This section searches for the thickness of a film with (010) faces that gives PbBi (P2_1/m) a surface energy of 0.452 J/m², with a tolerance of 0.001 J/m². All runs use PBEsol, as implemented in GPAW 26.7.0 with local orbitals. The available settings are limited to 4.5, 9, 13.4 and 17.9 Å.

At 9 Å, the first run yields 0.426 J/m². This is too low, and one run does not show in which direction to go, so a second run is made at 4.5 Å. It gives 0.347 J/m². Reversing the direction, the next run at 13.4 Å gives 0.452 J/m². With this result inside the tolerance, the search is complete after three runs.